The question is which of 16 crystals of four elements has a band gap of 2.061 eV, within 0.200 eV. I calculate the band gap with G0W0@HSE06 in VASP 6.6.1, one candidate at a time. Before these calculations, all structures had been relaxed with PBEsol. The mean atomic mass is already known for every candidate and is listed below.

```
candidate,mean atomic mass (u)
ScAl2InN4 (P3m1),34
Ba3ZrTi2O9 (P-3m1),50
Al3In2As4P (Imm2),64
Mg2ZnPbTe4 (Cm),104
SrMnSeO6 (P312),35
Zn4Te2SeS (Cm),78
KNa3H4S4 (P1),20
Zn2AlAgS4 (I-42m),49
ZnHgSeS (P3m1),94
ZnAlGaO4 (Imma),32
K3NaH4S4 (P1),23
Al2GaInN4 (P3m1),37
Cs2AgBiCl6 (Fm-3m),80
LiIn3Sb2Te2 (P-4m2),106
YAl2InN4 (P3m1),39
ZnSiAsP (I2_12_12_1),50
```

Earlier results for crystals of four elements show that those with a higher mean atomic mass mostly have a smaller band gap. This relation guides the choice among the candidates. The first candidate is SrMnSeO6, with a band gap of 3.947 eV. The value lies above the target, which points to a higher mean atomic mass. The next candidate is Al3In2As4P, with 64 u, and it yields 1.942 eV. The result meets the target value 2.061 eV, so this is the crystal I was looking for.